**Searching among sheets that contain niobium for a chosen ionisation energy**

Task: among 8 sheets that contain niobium, locate one whose ionisation energy lies within 0.1 eV of 5.8 eV. Each candidate gets its own HSE06@PBE calculation in GPAW. The structures come from an earlier relaxation with PBE+D3(BJ), a different method from the one used here. Earlier calculations supply the band gap of the candidates. They appear in the following table.

| candidate | form | band gap (eV) |
|---|---|---|
| NbS2Cl2 | 2 layers | 2.383 |
| NaLiNb2Br12 | single layer | 2.868 |
| NbInP2Br2 | single layer | 0.843 |
| Nb2O5 | single layer | 4.817 |
| NaNbCl6 | 2 layers | 3.908 |
| NbIBrO | 2 layers | 1.605 |
| NbSeSBr2 | 2 layers | 2.125 |
| NbAlBr2N2 | single layer | 2.425 |

Among sheets that contain niobium, a larger band gap mostly goes with a higher ionisation energy, according to earlier results. The search uses this to pick candidates.

1. Starting candidate NbSeSBr2. Result: 5.5 eV.
2. Below target, so a larger band gap is next: NbS2Cl2 (2.383 eV) gives 5.9 eV.

This crystal is the one the search looks for, so it stops here.